Calculations with r2SCAN in VASP determine the biaxial strain in the (001) plane at which Sc2AlN3 (Immm) has a volume per atom of 10.558 Å³, to within 0.010 Å³. Runs are available only at -0.5, 0, +0.5 and +1 %.

The first run, at 0 %, gives 10.478 Å³. Current result: too low. Because stretching a crystal usually gives it more volume, the search moves to +1 %. Result: 10.645 Å³. By a linear estimate the target lies at about +0.48 %. The next run is at the nearest available setting, +0.5 %: 10.561 Å³. The result lies within tolerance. Total: three runs.

The table gives every run in chronological order.

```
strain (%),volume per atom (Å³)
0,10.478
1,10.645
0.5,10.561
```